A density of 3.319 g/cm³, within 0.200 g/cm³, is sought among 14 crystals of space group P-1, calculating the candidates one by one with PBE in VASP.

For all candidates, the mean atomic mass is known in advance:

```
candidate       mean atomic mass (u)
RbInBP2HO9                      27.9
YScIn2N4                        52.4
Li3AlMo2As2O14                  27.9
Bi3SbO7                         78.2
MgAs2H4O8                       20.4
HfSiGe2O8                       40.0
PdBiSb                         145.7
Bi3PO7                          70.0
AlInAg2O4                       52.7
Na4SeO5                         25.1
TeSe3O12                        34.8
Bi3AsO7                         74.0
MnCuO2                          37.6
KInBP2HO9                       24.8
```

In crystals of space group P-1, as earlier results show, the density mostly rises with the mean atomic mass, being higher where the mean atomic mass is higher, and the choice follows this.

The search starts with Bi3SbO7, which gives 8.406 g/cm³. Since the result lies above the target, the next candidate should have a lower mean atomic mass. The choice is MgAs2H4O8 (20.4 u), giving 2.739 g/cm³. The last two results, joined by a straight line, point to a mean atomic mass of about 26.3 u. Of the remaining crystals, Na4SeO5, with 25.1 u, is closest and gives 3.259 g/cm³. This crystal is therefore the one sought, found after three runs.